For MnO2 (Pnma), the lattice parameter b should come to 3.06 Å, within 0.02 Å, and the task is to find the share of O replaced by S that does this. Calculations are made with PBEsol in VASP 6.6.1. The calculations can be set up at 0, 25, 62.5, 75 and 100 %, and at no other settings.

I start at 100 %, which gives 3.30 Å. The starting point was the extreme setting, and the value it produced was too high. Because no setting lies further out, the remaining candidates are all on one side. Running 75 % gives 3.12 Å.

Linearly, the last two runs point to about 67 %. The run at 62.5 %, as close as the settings allow, gives 3.06 Å. The run at 62.5 %, with 3.06 Å, meets the target. Three runs were needed.